Exercise: finding a target band gap among crystals that contain gallium

The task is to find, among 10 crystals that contain gallium, one with a band gap of 0.31 eV within 0.07 eV. Candidates are calculated one after another using r2SCAN in the unnamed plane-wave code. For every candidate, the mean atomic mass is already known and is given in the following table.

```
candidate          mean atomic mass (u)
LiGa2Rh (Heusler)                    62
Al2GaAsP2 (Imm2)                     43
GaCuHg2Se4 (I-4)                    106
Sc2GaInO6 (R3)                       37
GaIn3N4 (P3m1)                       59
GaCu7 (Fm-3m)                        64
Sc4GaPt3 (R-3m)                     104
GaInAg2O4 (C2/m)                     58
SrGaGeH (P3m1)                       58
AlGa4InAs3P3 (P1)                    62
```

To guide the choice, we rely on earlier results for crystals that contain gallium: where the mean atomic mass is higher, the band gap is mostly smaller.

1. For GaCu7, the first candidate, the calculated band gap is 0.00 eV.
2. This is too low, so the next candidate should have a lower mean atomic mass: GaInAg2O4, with 58 u. It gives 0.85 eV.
3. This is too high, so the next candidate should have a higher mean atomic mass: LiGa2Rh, with 62 u. It gives 0.00 eV.
4. Too low. A lower mean atomic mass should help, so GaIn3N4 is next, with a mean atomic mass of 59 u. It gives 0.28 eV.

This is the crystal we were looking for, so the search stops here.